The question here is at which share of O replaced by Se the mean nearest-neighbour distance of GeSnO4 (single layer) reaches 2.6587 Å, within 0.0300 Å, and we answer it with PBE calculations in SIESTA. Now, runs can be done at 0, 25, 62.5, 87.5 and 100 %, but not at any other setting.

First we try 87.5 %. That gives 2.4831 Å. That's below the target. Since one run can't tell us the direction, we add a run at 25 %, which gives 2.1159 Å.

Wrong direction, so we turn around and try 100 %, which gives 2.6658 Å. That is close enough, and with three runs made the search is finished.